# Reaching a target band gap for ZnSiN2 (P3m1) by varying the biaxial strain in the (0001) plane

We look for the biaxial strain in the (0001) plane that brings the band gap of ZnSiN2 (P3m1) to 2.81 eV, with a tolerance of 0.02 eV. The calculations use PBE0@PBE as implemented in GPAW. Before these calculations, all structures were relaxed with PBEsol. Runs are only possible at the following settings: 0, +1.2, +2.4 and +3.6 %.

The first run, at 0 %, gives 2.93 eV. With the first run already at an end of the range and its value too high, there was just one direction left to go. Moving that way to +1.2 % gave 2.82 eV. The result falls within the tolerance, which completes the search in two runs.